## Biaxial strain in the (0001) plane needed for the target volume per atom of Ta2W3C2N3 (P3m1)

Using PET-OMAD-S in UPET 0.3.1, we search for the biaxial strain in the (0001) plane at which the volume per atom of Ta2W3C2N3 (P3m1) equals 10.50 Å³ within 0.01 Å³. Runs are possible only at -0.5, 0, +0.5 and +1 %.

At 0 %, the first run gives 10.42 Å³. So far the result is too low, and stretching a crystal usually gives it more volume. The search therefore moves to +1 %, giving 10.57 Å³. A straight line through the last two results meets the target at about +0.53 %, so we run at the nearest available setting, +0.5 %, and get 10.50 Å³. The target, 10.50 Å³, is met within tolerance. Search complete.